The pressure at which the volume per atom of LiLaTi2O6 (I-42m) reaches 11.212 Å³ within 0.030 Å³ is sought. It is determined by PET-OMAD-S calculations with UPET 0.3.1. Runs are restricted to 0, 3, 6 and 9 GPa, and no other settings can be used.

Starting at 9 GPa, the result is 10.615 Å³. It is known that pressure lowers the volume per atom. With the current value too low, 6 GPa was therefore chosen next, and 10.804 Å³ was obtained. From a straight line through the last two results, the target is expected at about -0.5 GPa. The run at 0 GPa, the nearest possible, gives 11.196 Å³. This is within the tolerance, and the search ends.